At which pressure does WSi2 (I4/mmm) have a density of 10.064 g/cm³? A deviation of up to 0.040 g/cm³ is accepted. The search uses PBE calculations run in Quantum ESPRESSO. The set of accessible settings is limited to 0, 2.5, 5 and 10 GPa.

At 0 GPa, the first run gives 9.729 g/cm³.

The current value is too low. It is known that pressure raises the density. The next setting is chosen on that basis. The run uses 5 GPa. It gives 9.944 g/cm³.

By a straight line through the last two points, the target lies near 7.8 GPa. 10 GPa is the nearest setting available. It yields 10.145 g/cm³.

The search ends without a match. The target, 10.064 g/cm³, falls between the results for 5 GPa and 10 GPa. These two settings are adjacent. Neither lies within the tolerance. The best result is 10.145 g/cm³, obtained with 10 GPa. Interpolating linearly gives about 8.0 GPa.